Adjusting strain along [0001] under uniaxial stress to reach a target density in NbN (NiAs type)

The task is to find the strain along [0001] under uniaxial stress that brings the density of NbN (NiAs type) to 8.33 g/cm³ within 0.01 g/cm³. To this end, calculations were performed with PBE in VASP 6.6.1. Runs are possible at -1, 0, +1 and +2 % and at no other settings.

The initial run was made at 0 % and produced 8.29 g/cm³. Because stretching a crystal usually lowers its density, a value that is too low indicates which side of the range to pursue. The run at -1 % was chosen on that basis and yields 8.33 g/cm³. The result is within the tolerance, so no further runs are required.